We sought which of 9 crystals of space group R3m has an effective electron mass of 0.32 mₑ, within 0.01 mₑ, calculating the effective electron mass one candidate at a time with MS2 in GPAW.

For each candidate, the table below gives the minimum direct gap obtained in earlier calculations.

| candidate | minimum direct gap (eV) |
|---|---|
| CuAgCl2 | 0.4 |
| BeCdSeS | 2.3 |
| ZnCdSeS | 1.5 |
| Ga2CS | 1.4 |
| B2PN | 2.0 |
| GaBN2 | 3.1 |
| MgCdSeS | 2.1 |
| Al2AsP | 2.6 |
| NaCNO | 5.0 |

For crystals of space group R3m, earlier results indicate that the effective electron mass is mostly larger where the minimum direct gap is larger. We use this to guide the choice.

The first candidate is CuAgCl2, with a calculated effective electron mass of 0.23 mₑ.

With the result below the target, we turned to Ga2CS, whose minimum direct gap of 1.4 eV is larger, and found 0.32 mₑ.

As this value agrees with 0.32 mₑ within the tolerance, this is the crystal sought, and the search ends here.